### Matching a required maximum zone-centre phonon frequency without LO shift within a set of crystals that contain sulfur

The task was to find which of 10 crystals that contain sulfur has a maximum zone-centre phonon frequency without LO shift of 361.08 cm⁻¹, within 4.00 cm⁻¹. The maximum zone-centre phonon frequency without LO shift was calculated for one candidate at a time with MACE-MPA-0+D3(BJ) in MACE. From earlier calculations, the mean nearest-neighbour distance was available for every candidate:

```
candidate   structure  mean nearest-neighbour distance (Å)
Zn5SnS6          P3m1                               2.3572
As2Te2S           R3m                               2.7344
In2SeS            R3m                               2.5986
HfSnSe2S2        P2/m                               2.5989
ZrTiS4          P-3m1                               2.4946
ZrHfTiSiS8        I-4                               2.2952
TiPbSO2        P4/mmm                               2.2285
BiSb3S6            Cm                               2.6871
LaSc3S6          Imm2                               2.5294
TiSnSe2S2        P3m1                               2.5450
```

For crystals that contain sulfur, earlier results indicated that the maximum zone-centre phonon frequency without LO shift was mostly lower where the mean nearest-neighbour distance was larger. The search made use of this.

1. The initial candidate, HfSnSe2S2, yielded a maximum zone-centre phonon frequency without LO shift of 289.92 cm⁻¹.
2. Too low. The next candidate, Zn5SnS6, had a smaller mean nearest-neighbour distance (2.3572 Å) and gave 337.61 cm⁻¹.
3. A straight-line estimate through the two latest results pointed to a mean nearest-neighbour distance near 2.2383 Å. Among the candidates left, TiPbSO2 (2.2285 Å) was closest. Its result was 358.82 cm⁻¹.

The result met the target of 361.08 cm⁻¹ within the tolerance, so this was the crystal being sought.